We want the pressure at which InBP2 (R3m) has a density of 4.375 g/cm³, to within 0.020 g/cm³. The runs below use PBE+D3 in CP2K. For this question, the choice is limited to 0, 1.5, 3, 4.5 and 6 GPa, since those are the only settings at which runs are possible.

Run 1 is at 0 GPa and yields 4.257 g/cm³. At this point the result is too low. It is known that pressure raises the density. Following that, the next run uses 3 GPa, and the value there is 4.419 g/cm³. From a linear estimate through the last two points, the target should be reached at roughly 2.2 GPa. Running at the nearest setting, 1.5 GPa, gives 4.339 g/cm³. Neither 1.5 GPa nor 3 GPa gives a result within the tolerance, although the target of 4.375 g/cm³ falls between them and no setting lies in between. The nearer one is 1.5 GPa, with 4.339 g/cm³. Linear interpolation suggests the target would be reached at about 2.2 GPa.